## Finding the biaxial strain in the (0001) plane that gives SiGe3 (P3m1) the wanted volume per atom

Task: find the biaxial strain in the (0001) plane at which the volume per atom of SiGe3 (P3m1) reaches 22.2 Å³, within 0.1 Å³. Each trial is a PBE calculation in VASP 6.6.1. The settings that can be run are -2.25, -1.5, -0.75 and 0 %, and nothing in between.

The search begins at 0 %, which gives 23.1 Å³. So far the result is too high, and it is known that stretching a crystal usually gives it more volume. The search therefore continues with -1.5 % and obtains 22.5 Å³. The last two runs, joined by a straight line, point to about -2.25 %. At -2.25 %, the nearest setting available, the result is 22.2 Å³. This result lies within the tolerance, and the search ends here.